Which of the crystals that contain molybdenum has the wanted minimum direct gap

There are 10 crystals that contain molybdenum to choose from, and the goal is a minimum direct gap of 1.115 eV within 0.040 eV. Candidates are calculated in turn with rev-vdW-DF2 in VASP.

For each candidate the mean atomic mass is already available, as listed here.

| candidate | structure | mean atomic mass (u) |
|---|---|---|
| W2Mo2Te6SeS | Pm | 120 |
| MoTeSe | P6_3mc | 101 |
| WMoS4 | Cm | 68 |
| Mo4Te5S3 | Cm | 93 |
| W3MoSe8 | Pmm2 | 107 |
| MoSiN2Cl4 | Amm2 | 37 |
| WMoO6 | P2_1/m | 47 |
| W2MoS6 | Cm | 73 |
| W3MoTeSe7 | P3m1 | 111 |
| MoTeSe | Pm | 101 |

In earlier results for crystals that contain molybdenum, the mean atomic mass and the minimum direct gap mostly move in opposite directions. A higher mean atomic mass therefore points to a smaller minimum direct gap, and that guides the choice.

First up is MoTeSe (P6_3mc). Its minimum direct gap comes out at 1.240 eV.

Too high. The next candidate is W3MoSe8, whose mean atomic mass is higher at 107 u, and it gives 1.102 eV.

That result is within the tolerance of the target, so this is the crystal the search was after.